Search among crystals that contain aluminium for a wanted shear modulus

The task was to find which of 13 crystals that contain aluminium had a shear modulus of 82 GPa, within 4 GPa. The shear modulus was calculated with PET-OMat-S in UPET for one candidate at a time.

The table below gives the formation energy for each candidate, taken from calculations made earlier.

```
candidate	formation energy (eV/atom)
TaAlCoIr (P4mm)	-0.59
YSc2AlN4 (Fmmm)	-1.56
AlCu2Ag (P2/m)	-0.04
Al2GaBN4 (Aem2)	-1.00
Al6CoCu2 (P-3m1)	-0.23
Al3AuRu2 (P4/mmm)	-0.64
Al4SbAs2P (Amm2)	-0.39
YAl4N5 (R-3m)	-1.19
Al5InP6 (P3m1)	-0.54
AlGaIn3N5 (R3m)	-0.28
YAl2 (cubic Laves)	-0.55
AlSbPN (P3m1)	-0.01
AlFeCu3Pd3 (P-4m2)	-0.25
```

For crystals that contain aluminium, earlier results had shown that the formation energy and the shear modulus mostly moved in opposite directions, with a higher formation energy giving a lower shear modulus. We relied on this when choosing. First, TaAlCoIr was calculated, giving a shear modulus of 94 GPa. Since the value was too high, the next candidate had a higher formation energy. This was Al4SbAs2P, with a formation energy of −0.39 eV/atom, and it gave 35 GPa. A linear estimate based on the last two results gave a formation energy of about −0.55 eV/atom. YAl2, with −0.55 eV/atom, came nearest of the candidates left and gave 62 GPa. The search ended without a match. From the results so far and the rule that guided the search, the wanted crystal was expected to have a formation energy between −0.59 eV/atom and −0.55 eV/atom, but none of the untried candidates fell in that range. The closest result was that of TaAlCoIr, at 94 GPa.